Adjustment of biaxial strain in the (0001) plane to reach a set density for WMoN2 (P-3m1)

For WMoN2 (P-3m1), the biaxial strain in the (0001) plane giving a density of 12.309 g/cm³, to within 0.030 g/cm³, was sought through a series of calculations with PBEsol in VASP 6.6.1. Calculations could be carried out only at 0, +1.2, +2.4 and +3.6 %.

The search began at 0 %, where the calculation gave 12.923 g/cm³. The value so far was too high. Since stretching a crystal usually lowers its density, the next run used +2.4 %, which gave 12.509 g/cm³. The straight line through the two most recent results crossed the target near +3.6 %. At +3.6 %, the nearest available setting, the result was 12.308 g/cm³. This lay within the tolerance, and no further settings were tried.